# Tuning the volume per atom of LaCuTeS (P2_1/c) by biaxial strain in the (010) plane

This search concerned the biaxial strain in the (010) plane needed for LaCuTeS (P2_1/c) to reach a volume per atom of 24.214 Å³, within 0.030 Å³. The volume per atom was calculated with CHGNet 0.3.0, using the chgnet package. Runs were possible at -1.5, -0.75, 0, +0.75 and +1.5 % and at no intermediate or further settings.

At 0 %, the first run gave 23.940 Å³. Because stretching a crystal usually gives it more volume, and the value obtained so far was too low, the appropriate next setting was +1.5 %. It gave 24.215 Å³. This met the target within the tolerance, which concluded the search. Between the runs, an interpolation gave about +1.495 % as the setting for exactly 24.214 Å³.